## Setting the density of CoNiPt2Si4 (Pm) through the biaxial strain in the (001) plane

Calculations with MACE-MPA-0 in MACE are used to find the biaxial strain in the (001) plane that brings the density of CoNiPt2Si4 (Pm) to 9.36 g/cm³, within 0.01 g/cm³. Calculations are available only at the following settings: 0, +0.5, +1 and +1.5 %.

Starting at 0 %, the value comes out as 9.49 g/cm³. The result is too high, and because stretching a crystal usually lowers its density, the next setting is +0.5 %. It yields 9.45 g/cm³. A straight line through the two latest runs gives about +1.62 %. Rounded to the nearest setting, +1.5 %, the run yields 9.36 g/cm³. The value falls inside the tolerance around the target, 9.36 g/cm³, and the search ends.